Value of share of Ni replaced by Co giving a required density for Ni3Cu (R-3m)

Runs with EAM in LAMMPS determine at which share of Ni replaced by Co the density of Ni3Cu (R-3m) comes to 8.88 g/cm³, within 0.01 g/cm³. The settings open to calculation are 0, 16.7, 66.7 and 83.3 %, and no others.

First run at 0 %: 8.96 g/cm³. Run one, at the limit of the range, gave too high a value, which leaves the settings on one side. Of these, 16.7 % is next and yields 8.94 g/cm³. Taking the last two runs as a straight line, the target falls at about 67 %. The closest setting available, 66.7 %, yields 8.88 g/cm³. This is within the tolerance. The search is complete after three runs.